**Finding a crystal with a target formation energy among crystals of space group R3m that contain selenium**

The task is to pick, from 10 crystals of space group R3m that contain selenium, a crystal whose formation energy is -0.248 eV/atom, within 0.020 eV/atom. The formation energy is computed with rev-vdW-DF2 in VASP, one candidate after another.

Each candidate's mean atomic mass is known beforehand and shown below.

| candidate | mean atomic mass (u) |
|---|---|
| NiPt3Se4 | 120.0 |
| SnPbSe3 | 112.6 |
| TiTeSe | 84.8 |
| GaTlTeSe | 120.2 |
| VSe2 | 69.6 |
| V2TeSe2 | 77.5 |
| In8Se7S | 94.0 |
| GeSnSb2Se5 | 92.2 |
| Sc3BiTe4Se2 | 101.2 |
| Ga2SeS | 62.6 |

To choose the next candidate, it helps that for crystals of space group R3m that contain selenium a higher mean atomic mass has mostly gone with a higher formation energy in earlier results. The first candidate is SnPbSe3, with a formation energy of -0.367 eV/atom. That falls short, so the next candidate is GaTlTeSe, with a higher mean atomic mass of 120.2 u. Its result is -0.224 eV/atom. Drawing a straight line through the last two points, the target corresponds to a mean atomic mass near 118.9 u. The nearest remaining crystal is NiPt3Se4 (120.0 u), which gives -0.241 eV/atom. This crystal matches the target within tolerance, which ends the search.